Density among crystals with the cubic Laves structure

The question here is which of 12 crystals with the cubic Laves structure reaches a density of 6.592 g/cm³, give or take 0.300 g/cm³. We calculated the density one candidate at a time, using TPSS in VASP. To guide the search, the table shows the known mean atomic mass of each candidate.

```
candidate	mean atomic mass (u)
CaPt2	143.4
Au2Bi	201.0
TiV2	49.9
CaAl2	31.3
CaGa2	59.8
HfV2	93.5
NaBi2	147.0
ZrV2	64.4
KBi2	152.4
KPb2	151.2
KZn2	56.6
HfCo2	98.8
```

Previous results for crystals with the cubic Laves structure suggest that the mean atomic mass and the density tend to rise together: a higher mean atomic mass mostly means a higher density. We let this guide our choice.

1. The first candidate is KBi2, and its density comes out as 6.922 g/cm³.
2. This is too high, so next we tried a crystal with a lower mean atomic mass: NaBi2, whose mean atomic mass is 147.0 u. It gives 7.055 g/cm³.
3. With NaBi2 the value moved the wrong way, even though the rule of thumb said otherwise. The mean atomic mass alone does not settle it, so we went on. We are above the target and move to a lower mean atomic mass: CaPt2, at 143.4 u, yields 12.659 g/cm³.
4. For CaPt2, the result moved away from the target, against the rule of thumb, so the mean atomic mass is not all that counts. We carried on with the search. To lower the result, CaGa2, with a lower mean atomic mass of 59.8 u, is calculated next: 4.855 g/cm³.
5. A straight line through the last two results puts the target at a mean atomic mass of about 78.4 u. Of the candidates left, ZrV2 comes nearest (64.4 u), and it gives 6.620 g/cm³.

That is close enough, so this is the one.